The question was at which biaxial strain in the (100) plane the strain normal to the plane of TiTa (P4/nmm) reaches 4.149 %, within 0.400 %. It was answered by calculations with SCAN in VASP. The answer has to be looked for among -3, -1.5, +1.5 and +3 %, since runs are possible at these settings only.

A value of -1.690 % was obtained from the first run, at +1.5 %. It is known that a crystal that is stretched in a plane usually gets thinner across it. With the current value too low, the search was therefore moved to -3 %, where 3.979 % was found. The tolerance is met by this value, so the search was concluded.